For CrWB8 (C2/m), we want a volume per atom of 8.372 Å³ (within 0.020 Å³) and ask which biaxial strain in the (001) plane gives it. Calculations with MACE-MPA-0 in MACE were used to find out. The runs were limited to 0, +1.2, +2.4 and +3.6 %, so no other settings were available to us.

At 0 %, the result is 8.084 Å³.

Since stretching a crystal usually gives it more volume and our value was too low, it made sense to try +1.2 % next. That run gave 8.224 Å³.

Drawing a straight line through the last two results puts the target near +2.5 %, so we ran the closest available setting, +2.4 %, and got 8.368 Å³.

This is close enough to 8.372 Å³, and we are done after three runs.